**Shear modulus among elemental crystals**

Which of 12 elemental crystals has a shear modulus of 25.53 GPa, within 5.00 GPa? The shear modulus is calculated with r2SCAN in VASP, one candidate at a time.

For each candidate, the volume per atom is known from earlier calculations. The table shows these values.

| candidate | volume per atom (Å³) |
|---|---|
| Zr (hcp) | 23.5 |
| Cd (I4/mmm) | 22.3 |
| Ti (fcc) | 17.4 |
| Y (fcc) | 33.2 |
| Zr (P6/mmm) | 23.1 |
| Tl (bcc) | 30.0 |
| W (bcc) | 15.7 |
| Ge (P4_32_12) | 21.0 |
| Te (P3_121) | 36.1 |
| Pm (fcc) | 34.5 |
| Sc (hcp) | 25.0 |
| Tc (fcc) | 14.2 |

The choice is guided by earlier results. For elemental crystals, a larger volume per atom mostly means a lower shear modulus.

Zr (P6/mmm) is calculated first and gives 51.23 GPa. The result is above the target, so we pick a crystal with a larger volume per atom. This is Sc, with 25.0 Å³. It yields 27.84 GPa. Its result meets the target of 25.53 GPa. This crystal is the answer.